**Picking one of the crystals that contain oxygen by its effective hole mass**

The goal is an effective hole mass of 3.046 mₑ, within 0.100 mₑ, among 11 crystals that contain oxygen. The candidates are calculated one by one with TASK in GPAW. Structure relaxation was done separately with PBEsol before the calculations shown here.

From previous calculations we already know the band gap of each candidate. These values are listed here.

| candidate | structure | band gap (eV) |
|---|---|---|
| ZrSnO3 | P4mm | 2.444 |
| HfZn2SnO6 | R3 | 4.362 |
| HfSi2SnO8 | Pmmm | 3.525 |
| NaCNO | R3m | 7.366 |
| HfGeO4 | Cmmm | 2.974 |
| Y4TeSeO4 | Cmmm | 2.870 |
| HfSi2SnO8 | Immm | 4.320 |
| Sc2AsPO8 | I-4m2 | 5.467 |
| Al2Ag2SO3 | C2 | 2.019 |
| Ga2O3 | C2/m | 3.947 |
| Sc3BiO6 | R3 | 4.104 |

Earlier results for crystals that contain oxygen show that those with a larger band gap mostly have a larger effective hole mass, and this guides which candidate to try next.

Starting with HfGeO4, the effective hole mass is 1.732 mₑ.

Below target. A candidate with a larger band gap is taken: HfZn2SnO6, band gap = 4.362 eV, giving 3.239 mₑ.

A linear estimate based on the last two results points to a band gap of about 4.184 eV. Among the candidates still open, Sc3BiO6 (4.104 eV) is nearest, giving 4.879 mₑ.

The value for Sc3BiO6 moved against the expected direction, so the band gap is not all that counts here. We proceed with the remaining candidates. Because the result is too high, we choose HfSi2SnO8 (Pmmm) next, whose band gap of 3.525 eV is smaller. Its value is 1.729 mₑ.

A straight line through the last two results puts the target at a band gap of about 3.767 eV. Of the remaining candidates, Ga2O3 comes nearest with 3.947 eV, and it gives 3.055 mₑ.

That matches the target of 3.046 mₑ closely enough, and this crystal is the one the search was after.